# Finding the biaxial strain in the (0001) plane at which WS2 (R3m) reaches a target strain normal to the plane

Our aim is to find the biaxial strain in the (0001) plane at which WS2 (R3m) has a strain normal to the plane of 1.261 %, within 0.100 %. To this end we carry out a series of r2SCAN+D3(BJ) calculations in VASP. The only settings at which we can run the calculation are -2.4, -1.2, +1.2 and +2.4 %.

We begin at +1.2 %, where the calculation yields -0.613 %. We know that a crystal that is stretched in a plane usually gets thinner across it. With the current value too low, this points us toward -1.2 %, and the run there gives 0.616 %. A linear estimate from the last two runs places the target near -2.5 %. The nearest setting we can use is -2.4 %, and there the calculation gives 1.248 %. That falls within the tolerance, so no further runs are needed, and the search is complete after three runs.

To summarise the procedure, the table lists every run described so far, in the sequence in which it was performed.

```
strain (%)  normal strain (%)
1.2                    -0.613
-1.2                    0.616
-2.4                    1.248
```